# Comparing crystals of space group Pnma against a target formation energy

The aim is to find, among 10 crystals of space group Pnma, a crystal with a formation energy of -0.94 eV/atom within 0.09 eV/atom. Candidates are calculated one after another with PBE in SIESTA 5.4.2.

The table below lists the mean atomic mass of each candidate, which is already known.

```
candidate	mean atomic mass (u)
HfPdSi	104.3
Ni2Si	48.5
ZrGe	81.9
CoWSi	90.3
ScGaO3	32.5
LiNbO3	29.6
Pd2Si	80.3
ReP3	69.8
TaAsO5	48.0
Pt2Si	139.4
```

The choice here is guided by earlier results for crystals of space group Pnma: a higher mean atomic mass mostly comes with a higher formation energy.

For ScGaO3, the first candidate, the calculated formation energy is -2.67 eV/atom.

The value falls short of the target, so the next choice is HfPdSi, whose mean atomic mass is higher at 104.3 u. Its result is -0.95 eV/atom.

This crystal is the one that was looked for, and the search ends here.